The task is to find, among 9 crystals of three elements, one whose volume per atom equals 25.5 Å³ within 0.5 Å³. Each candidate is calculated in turn with VASP 6.6.1 at the rVV10 level.

For each candidate, the mean atomic mass is available in advance, as shown below.

```
candidate  structure  mean atomic mass (u)
MgAsSe3          R-3                    67
GeSiC2         P-6m2                    31
W2SeS3          P3m1                    90
BePbS2         P-6m2                    70
WMoSe4         P-3m1                    99
CdPbSe2       P4/mmm                   119
ZrTeSe        P6_3mc                    99
B2SbN          P-3m1                    39
ZrSeS             Cm                    67
```

In earlier results for crystals of three elements, the mean atomic mass and the volume per atom mostly rise together: a higher mean atomic mass is accompanied by a larger volume per atom. The choice of candidates follows this trend.

The first candidate is ZrSeS, and its volume per atom comes out as 24.7 Å³. The value falls short of the target. Next, BePbS2 is chosen for its higher mean atomic mass (70 u), and 25.3 Å³ is obtained. The search is ended here, since this crystal is the one sought. It was found after two runs.